Among 8 crystals of two elements, which one has a band gap of 6.37 eV, to within 0.20 eV? Each candidate is calculated in turn with vdW-DF-cx, using SIESTA 5.4.2.

The following table gives the volume per atom for each candidate, as found in earlier calculations.

```
candidate	structure	volume per atom (Å³)
CsH	rock salt	32.40
CdS	wurtzite	25.12
LiCl	rock salt	16.87
KI	rock salt	44.09
K2Se	antifluorite	37.69
KCl	rock salt	31.15
KF	rock salt	19.07
CaF2	fluorite	13.58
```

For crystals of two elements, previous calculations suggest that as the volume per atom rises, the band gap tends to fall. We choose the next candidate on that basis. The first candidate is K2Se, whose band gap comes out at 2.25 eV. To bring the value up, we pick a crystal with a smaller volume per atom: KF, at 19.07 Å³. This gives 6.37 eV. The target of 6.37 eV is met within the tolerance, so this is the crystal we wanted.